# Finding the share of Sr replaced by Ca at which Sr2BrN (R-3m) reaches a given maximum zone-centre vibration frequency

Search for the share of Sr replaced by Ca that brings the maximum zone-centre vibration frequency of Sr2BrN (R-3m) to 437.2 cm⁻¹, within 3.0 cm⁻¹, using PBEsol calculations in VASP 6.6.1. Calculations are limited to the settings 0, 25, 50, 75 and 100 %.

At 100 % the result is 450.8 cm⁻¹. An end setting was used first and its value is too high. Only one side is left to search, and 50 % comes next, with 431.1 cm⁻¹. A straight line through the last two runs reaches the target at about 65 %. Nearest available setting is 75 %, which gives 438.6 cm⁻¹. This is close enough to 437.2 cm⁻¹, so the search ends here, after three runs.